The aim is to find, among 10 sheets that contain selenium, one whose interlayer binding energy is 0.2120 J/m² to within 0.0100 J/m². Each candidate is calculated in turn with PET-OMat-S+D3(BJ), using UPET.

Below is the layer spacing of each candidate, as found in earlier calculations.

```
candidate                              form  layer spacing (Å)
Al2TeSe             turned 180°, Se over Te               8.92
PtSe2      turned 180°, Se over a deeper Se               5.25
TiSe2               turned 180°, Se over Ti               6.15
Sb2Te2Se            turned 180°, Se over Sb               9.91
HfSeS               turned 180°, Se over Hf               6.02
In2SeS        turned 180°, Se over a hollow               8.12
Ga2SeS               turned 180°, S over Se               8.42
BiAsTeSe2              parallel, Te over Se              10.49
GaInSeS          parallel, Se over a hollow               8.01
Bi2Se3              turned 180°, Se over Bi               9.62
```

Earlier results for sheets that contain selenium show that those with a larger layer spacing mostly have a lower interlayer binding energy, which helps choose where to look next.

1. Our first calculation is for Sb2Te2Se and gives 0.3855 J/m².
2. The result is too high, so the next layer spacing should be larger. BiAsTeSe2 has 10.49 Å. It gives 0.2163 J/m².

That fits the target of 0.2120 J/m², so this crystal is the answer.